Finding a crystal with a given volume per atom among crystals that contain scandium

Take 15 crystals that contain scandium. We look for a volume per atom of 14.03 Å³, with a tolerance of 0.80 Å³. We calculate one crystal after another with vdW-DF-cx in SIESTA. Before any run, we have the mean atomic mass of each candidate. It is listed below.

```
candidate             mean atomic mass (u)
YSc2AlN4 (P2/m)                         33
ScInO3 (C2/m)                           42
ScSbO3 (R3m)                            43
Sc3SbTe6 (R3m)                         102
ScAlN2 (P4/mmm)                         25
ScGaCu2O4 (P-3m1)                       38
Ba3Sc2HfO9 (P-3m1)                      55
ScInGe2Te5 (P3m1)                      105
ScPdP (half-Heusler)                    61
ScGaGe2Te5 (P3m1)                      100
Sc2SnTe4 (I-4m2)                       103
Sc5Al2P7 (C2/m)                         35
ScCuSe2 (R-3m)                          67
ScBe5 (P6/mmm)                          15
LuScO3 (I4/mcm)                         54
```

We can lean on earlier results for crystals that contain scandium. In those, the volume per atom is mostly larger where the mean atomic mass is higher. So we pick candidates with that in mind.

The search begins with ScBe5. Its volume per atom is 10.41 Å³. The result is too low, so the next mean atomic mass should be higher. YSc2AlN4 has 33 u. It gives 11.53 Å³. Use the last two results for a linear estimate. It gives a mean atomic mass near 73 u. The best match left is ScCuSe2, at 67 u, which gives 24.88 Å³. Draw a straight line through the last two results. It puts the target at a mean atomic mass of about 39 u. Of the crystals left, ScGaCu2O4 comes nearest, at 38 u. It gives 11.93 Å³. A linear estimate from the last two points says the mean atomic mass should be about 43 u. The closest remaining candidate is ScSbO3, with 43 u. Its result is 14.49 Å³. That is close enough to the target. This crystal is the one, and it took five runs to find.